## Finding the biaxial strain in the (001) plane that gives Cd2Co3Cu3N2 (P-4m2) the wanted density

The question here is at which biaxial strain in the (001) plane the density of Cd2Co3Cu3N2 (P-4m2) reaches 8.66 g/cm³, within 0.01 g/cm³. We answer it with PBE calculations in the unnamed code. The available settings are 0, +0.8, +1.6 and +2.4 %, and no others can be run.

Starting at +1.6 %, we get 8.52 g/cm³. The value so far is too low. Since stretching a crystal usually lowers its density, the next setting to try is 0 %, and it gives 8.66 g/cm³. With that, the result is inside the tolerance and no further runs are needed.